We have 14 crystals of space group I-4m2 and want one whose isotopically pure lattice thermal conductivity at 300 K is 78.2 W/(m K), give or take 3.0 W/(m K). The isotopically pure lattice thermal conductivity at 300 K is calculated with UPET at the PET-MAD-S 1.6 level, one crystal at a time. Here is the Debye temperature of each candidate, as found in earlier calculations.

```
candidate   elastic Debye temperature (K)
Al3Sb2As                           308.44
GaIn2P3                            329.14
GaIn2SbAs2                         240.01
Mg2Zn3SeS4                         331.00
GaIn2As2P                          275.57
GaB2P3                             731.98
Cd2HgSeS2                          171.58
AlIn2N3                            495.63
MgZn4O5                            419.03
MgHg4S5                            165.80
AlGa2As3                           338.66
Zn3Be2SeS4                         424.38
Ga2InBi2As                         197.22
MgZn2SeS2                          323.69
```

Among crystals of space group I-4m2, a higher Debye temperature has mostly gone with a higher isotopically pure lattice thermal conductivity at 300 K in earlier results, and this helps us decide what to try next.

We start with Cd2HgSeS2, whose isotopically pure lattice thermal conductivity at 300 K comes out as 1.2 W/(m K).

That is too low, so we pick a crystal with a higher Debye temperature: AlIn2N3, whose Debye temperature is 495.63 K. It gives 77.3 W/(m K).

The result is near enough to 78.2 W/(m K), and this crystal is the one we wanted.